We seek a crystal with a formation energy of 0.7333 eV/atom, within 0.1000 eV/atom, among 8 crystals of space group P6_222. Each candidate is calculated in turn with LDA, using SIESTA 5.4.2.

The table below lists the mean nearest-neighbour distance for each candidate. These values come from earlier calculations.

```
candidate,mean nearest-neighbour distance (Å)
MoC2,2.1171
CaSeO4,1.7998
MoSi2,2.5409
ZnSe,2.4492
CaSO4,1.6270
MoSn2,2.8724
NbSi2,2.5607
MoPb2,2.9534
```

Earlier work on crystals of space group P6_222 links the mean nearest-neighbour distance to the formation energy. Where the mean nearest-neighbour distance is larger, the formation energy is mostly higher as well. This guides the selection. The first candidate is MoSn2. Its formation energy comes out as 0.1443 eV/atom. Too low a value calls for a larger mean nearest-neighbour distance. The candidate MoPb2, with 2.9534 Å, is calculated next and gives 0.6875 eV/atom. It meets the target of 0.7333 eV/atom within the tolerance. The search ends after two runs.